## Search over pressure for a target maximum zone-centre phonon frequency without LO shift of ZnAlGaSe4 (I-4)

This section finds the pressure giving ZnAlGaSe4 (I-4) a maximum zone-centre phonon frequency without LO shift of 369 cm⁻¹, within 1 cm⁻¹, using PBEsol calculations in the unnamed plane-wave code. No runs are provided outside the set 0, 0.5, 1 and 2 GPa.

The first run, at 0 GPa, gives 365 cm⁻¹. The search started at an end of the setting range. That run gave a value below the target, so the remaining candidates all lie on one side of it. 1 GPa is next and gives 373 cm⁻¹. From the last two points, a straight line predicts the target at about 0.50 GPa. Running at 0.5 GPa, the nearest available value, gives 369 cm⁻¹. This is within the tolerance, and the search ends.